What strain along [110] under uniaxial stress brings GaAlP2 (P-4m2) to the wanted band gap

The task is to find the strain along [110] under uniaxial stress at which GaAlP2 (P-4m2) has a band gap of 1.52 eV, to within 0.01 eV. The band gap is calculated with AM05 in Elk 10.4.9. The crystal structures were relaxed beforehand with PBE. Calculations can only be carried out at the following settings: -2.25, -1.5, -0.75 and 0 %.

A first run is made at −2.25 %, and it gives 1.37 eV. Next comes −1.5 %, which gives 1.44 eV. It is chosen because the first run, made at the extreme setting, gave a value that was too low, so only settings on the opposite side are left to try. A straight line through the last two runs reaches the target at about −0.64 %. The nearest available setting is −0.75 %, which gives 1.52 eV. That result is close enough to 1.52 eV, and the search stops after three runs.